## Value of pressure giving a required density for ZrTaSiGe (Pmm2)

For ZrTaSiGe (Pmm2), the pressure is varied until the density is 9.047 g/cm³ within 0.050 g/cm³. All runs use PBE in GPAW. The settings open to calculation are 0, 4, 8 and 16 GPa, and no others.

Starting at 0 GPa gives 8.819 g/cm³. So far the result is too low, and because pressure raises the density, the search moves to 4 GPa: 9.081 g/cm³. This meets the target within the tolerance. The search ends after two runs.